**Tuning the volume per atom of Sr4P2O (I4/mmm) by biaxial strain in the (001) plane**

Using PET-OMAD-S in UPET, we looked for the biaxial strain in the (001) plane at which the volume per atom of Sr4P2O (I4/mmm) comes to 27.375 Å³, allowing a deviation of 0.090 Å³. Calculations are available only at 0, +1.5, +3 and +4.5 %, so the answer is limited to these settings.

The first run, at 0 %, gives 25.604 Å³. So far the result is too low. Because stretching a crystal usually gives it more volume, the search continued with +1.5 % and obtained 26.188 Å³. The last two runs, joined by a straight line, suggest roughly +4.5 %, and the nearest setting we could use, +4.5 %, yields 27.376 Å³. This lies within the tolerance around the target of 27.375 Å³, so the search ends after three runs.